**The biaxial strain in the (0001) plane at which AlGaIn2O6 (P-6m2) reaches the wanted band gap**

The question was which biaxial strain in the (0001) plane brings the band gap of AlGaIn2O6 (P-6m2) to 3.79 eV, give or take 0.01 eV. I answered it with G0W0@PBE runs in VASP 6.6.1. The structures were relaxed with PBEsol before these calculations. The calculations can only be done at -2.25, -1.5, -0.75 and 0 %, so those are the values to pick from.

First I tried 0 %. The result was 3.49 eV. The value from the first run was too low, and that run already used an extreme setting. So the search can only go one way. -0.75 % comes next and gives 3.59 eV. A straight line through the two latest results hits the target near -2.25 %. The nearest setting is -2.25 %, and there the result was 3.79 eV. This lies within the tolerance of the target. The search took three runs.